**Which share of Mg replaced by Be gives MgSe (zinc blende) the band gap I want**

I wanted the share of Mg replaced by Be at which MgSe (zinc blende) has a band gap of 3.652 eV, to within 0.030 eV. To find it, I ran evGW0@PBEsol in VASP 6.6.1. Structure relaxation was done earlier with r2SCAN, and I kept those structures here. I have 0, 25, 50, 75 and 100 % to choose from when setting up runs, and nothing in between.

I started at 50 %, which gives 3.991 eV.

That is too high, and one run does not show which way to go, so I tried 25 %. It gives 4.163 eV.

The linear estimate from the last two points is about 99 %. I ran the closest available setting, 100 %, and got 3.661 eV.

The target of 3.652 eV is met within the tolerance, and the search stops.